This search targets a product of resistivity and mean free path of 16.920 ×10⁻¹⁶ Ω m² (within 0.010 ×10⁻¹⁶ Ω m²) for LaH2 (fluorite), varying the biaxial strain in the (001) plane. All runs use PBEsol in VASP 6.6.1. Runs can be performed at -1, -0.5, 0, +0.5 and +1 %, but not at any intermediate setting.

We start at 0 %, which gives 16.744 ×10⁻¹⁶ Ω m². The value is below the target. A second run at +1 % is needed to find the direction, and gives 16.922 ×10⁻¹⁶ Ω m². This is within the tolerance, so the search ends here after two runs. An interpolation between runs places exactly 16.920 ×10⁻¹⁶ Ω m² near +0.989 %.